# Finding the share of Ge replaced by Si that sets the bulk modulus of TiCo6Ge6 (P6/mmm)

This search determines the share of Ge replaced by Si that brings the bulk modulus of TiCo6Ge6 (P6/mmm) to 198.90 GPa (tolerance 1.00 GPa). Each run is a PET-OMat-S calculation in UPET 0.3.1. Runs are available only at 33.3, 50, 83.3 and 100 %.

We begin at 100 % and obtain 204.12 GPa.

A run at one limit of the range gave a value that is too high. The search can only move inward from there. Next comes 83.3 %, with a result of 198.62 GPa. The value falls inside the tolerance, and the search ends here.